Search over biaxial strain in the (100) plane for a target volume per atom of BaZrS3 (Pnma)

Which biaxial strain in the (100) plane gives BaZrS3 (Pnma) a volume per atom of 23.933 Å³, to within 0.030 Å³? This is determined by calculations with PBEsol in the unnamed code. The available settings are 0, +1, +2 and +3 %, and runs at any other setting are not possible.

At 0 %, the result is 23.534 Å³.

Value too low. The correction follows from the fact that stretching a crystal usually gives it more volume, so +1 % is run next and gives 23.720 Å³.

From the last two runs, a linear estimate gives roughly +2.1 %. The closest setting that can be used is +2 %. It yields 23.930 Å³.

This matches the target within tolerance. Three runs in total.